# Candidate search for a given volume per atom among crystals of space group Cc

Search among 14 crystals of space group Cc for a volume per atom of 22.276 Å³, within 0.600 Å³. Method: PBEsol in GPAW, one candidate per run. Candidates, with mean atomic mass as already known:

```
candidate	mean atomic mass (u)
HfSi2N4	42
SiGeN2O	29
Al3AsP2	36
BiSbSe3	114
BiSbTe3	143
Na4SnO3	32
Ga3AlAs4	67
In2Ag2GeS6	65
Ga2SeS2	57
Ge2SiN4	33
InAuS3	82
LiPSe2	49
GaCuTeSe	85
BiSbS3	85
```

Among crystals of space group Cc, a higher mean atomic mass mostly goes with a larger volume per atom, according to earlier results. The search uses this.

Candidate 1, BiSbTe3: volume per atom 31.945 Å³. Above target. GaCuTeSe, whose mean atomic mass is lower at 85 u, gives 24.151 Å³. By a linear estimate from the last two results, the target lies at about 71 u in mean atomic mass. Next is Ga3AlAs4 (67 u): 23.004 Å³. The last two results, joined by a straight line, place the target near a mean atomic mass of 56 u. Ga2SeS2, with 57 u, is closest of those left. Result: 22.460 Å³. Ga2SeS2 meets the target of 22.276 Å³ with 22.460 Å³, after four runs.